The aim is to find, among 12 crystals of space group Amm2, a crystal whose formation energy is −2.75 eV/atom to within 0.10 eV/atom. Each candidate is calculated in turn with r2SCAN using VASP. From earlier calculations, the mean nearest-neighbour distance of each candidate is already known:

| candidate | mean nearest-neighbour distance (Å) |
|---|---|
| SrTi2SnO6 | 1.980 |
| La3AlO6 | 2.110 |
| KScPb2Se6 | 2.759 |
| ZnCdGe4O10 | 1.855 |
| Th3Co3SnPb2 | 2.805 |
| Si5Sn3 | 2.474 |
| GaCuS2 | 2.269 |
| AlGaIn6S8 | 2.476 |
| MgZn3O4 | 1.944 |
| TiTaNbN3 | 2.195 |
| La2In3Pt3 | 2.897 |
| Ta3WMo2 | 2.728 |

Since earlier results for crystals of space group Amm2 show that a larger mean nearest-neighbour distance mostly comes with a higher formation energy, that relation is used to decide which candidate to try.

For the first candidate, La3AlO6, the calculated formation energy is −3.57 eV/atom. As the result lies below the target, the search continues with GaCuS2, where the mean nearest-neighbour distance is larger at 2.269 Å, and obtains −0.62 eV/atom. A linear estimate from the last two results points to a mean nearest-neighbour distance of roughly 2.154 Å. The nearest remaining crystal is TiTaNbN3 (2.195 Å), and its result is −1.43 eV/atom. Unfortunately this one ends without a hit. Every result so far, read together with the rule that steered the search, points to a mean nearest-neighbour distance between 2.110 Å and 2.195 Å, and none of the candidates we haven't tried yet lies in that range. For the record, La3AlO6 came closest to −2.75 eV/atom with −3.57 eV/atom.